The aim was to find, among 9 crystals of space group P2/c, a crystal whose band gap is 3.8 eV to within 0.1 eV. Each candidate was calculated separately using rev-vdW-DF2 in VASP.

Listed here is the formation energy of each candidate, as obtained in earlier calculations.

| candidate | formation energy (eV/atom) |
|---|---|
| Cd2SO4 | −1.274 |
| Mg2SO4 | −1.671 |
| Hg2SO4 | −1.041 |
| HfCl4 | −2.001 |
| PtSnSe4 | −0.382 |
| PdBrCl | −0.536 |
| Cu2SO4 | −0.893 |
| Zn2SO4 | −1.287 |
| ZrI4 | −1.276 |

For crystals of space group P2/c, previous results indicate that the formation energy and the band gap tend to move in opposite directions: where the formation energy is higher, the band gap is mostly smaller. This informs the order of candidates.

The calculation for Mg2SO4, the first candidate, gives 1.0 eV.

Too low, so HfCl4 was next, as its formation energy of −2.001 eV/atom is lower. The result was 3.8 eV.

This crystal is accordingly the one that was being looked for, and no further candidates need to be examined.